### Density of LuOs2Si2 (I4/mmm) versus biaxial strain in the (100) plane: search for a target value

Runs with r2SCAN in VASP determine at which biaxial strain in the (100) plane the density of LuOs2Si2 (I4/mmm) comes to 12.21 g/cm³, within 0.04 g/cm³. Results can be obtained for -3, -1.5, 0, +1.5 and +3 %, but not for intermediate or other settings.

At 0 %, the first run yields 12.43 g/cm³. The result so far is too high. The search continues on the side indicated by the fact that stretching a crystal usually lowers its density, with +3 % giving 12.02 g/cm³. A linear estimate from the last two runs gives about +1.6 %. The closest setting available is +1.5 %, which yields 12.22 g/cm³. The target of 12.21 g/cm³ is reached at +1.5 %, with 12.22 g/cm³, after three runs.